# Search over share of Ga replaced by In for a set density of AlGa5P6 (Pm)

Goal for AlGa5P6 (Pm): find the share of Ga replaced by In that gives a density of 4.004 g/cm³, to within 0.030 g/cm³. Runs are done in VASP at the PBE level. Runs can be done only at 0, 40, 60, 80 and 100 %.

Beginning with 0 %, the value comes out at 3.726 g/cm³. Too low on the first run, which already used an extreme setting. The remaining choices all lie on one side. Trying 60 %: 4.102 g/cm³. Straight-line estimate: 44 %. The run at 40 %, nearest to it, yields 3.989 g/cm³. With 3.989 g/cm³ at 40 %, the search ends.